Minimum direct gap among crystals that contain bismuth

Among 11 crystals that contain bismuth, a crystal with a minimum direct gap within 0.100 eV of 2.980 eV is sought. Each candidate is calculated in turn with GLLB-SC, using GPAW 26.7.0. Structural relaxation was done separately, with PBEsol, before these calculations.

For all candidates, the mean atomic mass is known in advance:

```
candidate  structure  mean atomic mass (u)
BiSeCl          Pnma                107.80
BiSbTe2S          Pm                123.60
Ge2Bi2Te5         Cm                133.47
BiO2            C2/c                 80.33
Ca2BiCl         P3m1                 81.15
BiVO4       I4_1/amd                 53.99
TlBiBr4         Cmmm                122.16
Li2VBiO6          R3                 36.98
Bi2SO2        I4/mmm                 96.40
WBi2O6          Cmce                 77.53
ScGaBi2O6         R3                 62.86
```

Earlier results for crystals that contain bismuth show that those with a higher mean atomic mass mostly have a smaller minimum direct gap. This trend guides the choice of candidates.

1. For the first candidate, ScGaBi2O6, the minimum direct gap comes out as 5.264 eV.
2. The value is too high, so we turn to TlBiBr4, whose mean atomic mass is higher at 122.16 u. Its result is 2.502 eV.
3. A linear estimate from the last two results places the target near a mean atomic mass of 111.90 u. The closest remaining candidate is BiSeCl, at 107.80 u, with 2.935 eV.

This crystal meets the target of 2.980 eV within the tolerance, and the search stops.